### The strain along [110] under uniaxial stress at which SiC (zinc blende) attains a given transverse strain

For SiC (zinc blende), the aim is a transverse strain of 0.228 %, within 0.040 %, by adjusting the strain along [110] under uniaxial stress. Each run is calculated with r2SCAN in GPAW. Runs could be performed at -3, -1.5, +1.5 and +3 % and at no other settings.

Starting at +3 %, the result is -0.439 %.
The value so far is too low. Since a crystal that is stretched in one direction usually shrinks across it, the next setting is -1.5 %, which gives 0.208 %.
With this value inside the tolerance, no further runs are needed.